The question in this part is which of 11 crystals of space group Pmmn has a volume per atom of 20.5 Å³, within 0.4 Å³, where the volume per atom is calculated for one candidate at a time with PBE in the unnamed plane-wave code.

Each candidate is listed below together with its mean atomic mass, which was known in advance.

```
candidate,mean atomic mass (u)
Al2O5,19
NaC2,16
BAs,43
ZrPb2O5,73
Sr2Br,85
SnBi2O5,77
LaAgS2,78
SrScS2,49
ZnBe3Se,34
ZnO,41
CdS,72
```

The choice of candidates was guided by earlier results for crystals of space group Pmmn, which show that those with a higher mean atomic mass mostly have a larger volume per atom as well.

The first candidate is ZnO, whose volume per atom comes out as 13.5 Å³.

The result is too low, which points to a higher mean atomic mass. The next candidate is therefore CdS, with a mean atomic mass of 72 u, and it gives 20.7 Å³.

Since this result lies within the tolerance, this crystal is the one being looked for, and the search was complete after two runs.